## Screening of point defects in crystals that contain selenium by change in volume per atom

Among 12 point defects in crystals that contain selenium, a crystal with a change in volume per atom of 1.125 %, within 0.200 %, is sought. Calculations with PBE+D3(BJ) in GPAW are carried out for one candidate after another.

The distance to the site's neighbours of each candidate, known from earlier calculations, is listed in the following table.

```
candidate    crystal structure                                                               defect  mean distance to neighbours (Å)
SnSeS                     P3m1                                            P-doped, cell of 27 atoms                             2.63
TiSnSe4                  P-3m1                                           Sb-doped, cell of 24 atoms                             2.74
TiPtSnSe6                 P3m1                                           As-doped, cell of 36 atoms                             2.66
Al2Ga6TeSe7               P3m1                                                             16.7% Si                             2.45
VMoSe2S2                 P-6m2  W-doped, +2.4% biaxial strain in the (0001) plane, cell of 24 atoms                             2.43
ZrSnSe2S2                 P3m1                                           Sb-doped, cell of 24 atoms                             2.65
GaIn3Se4                  P3m1                     6.25% Sb, −2% biaxial strain in the (0001) plane                             2.84
MoTeSe                    Pmma                                           Bi-doped, cell of 24 atoms                             2.93
GaIn3Se3S                 P3m1                                                             16.7% Cd                             2.53
ZrHfTe3Se                 P3m1                                           Br-doped, cell of 36 atoms                             2.80
MoSeS                    P-6m2                                                                25% P                             2.44
WMoTe2Se2                P-6m2                                           Bi-doped, cell of 24 atoms                             2.81
```

A trend known from earlier results for point defects in crystals that contain selenium was used: a larger distance to the site's neighbours mostly goes with a larger change in volume per atom. The calculation for the first candidate, Al2Ga6TeSe7 with 16.7% Si, yields −0.281 %. Since the value is too low, a candidate with a larger distance to the site's neighbours is chosen. GaIn3Se3S with 16.7% Cd (2.53 Å) gives 0.256 %. The straight line through the two latest results indicates a distance to the site's neighbours of about 2.66 Å. Among those left, As-doped TiPtSnSe6, at 2.66 Å, is nearest. It yields −1.078 %. Against expectation, As-doped TiPtSnSe6 gives a value further from the target. The distance to the site's neighbours thus does not account for everything, and further candidates are calculated. A crystal with a larger distance to the site's neighbours is required, as the last value is too low. Bi-doped WMoTe2Se2, whose distance to the site's neighbours is 2.81 Å, yields 1.003 %. The target of 1.125 % is matched within the tolerance by this crystal, and the search was closed after four runs.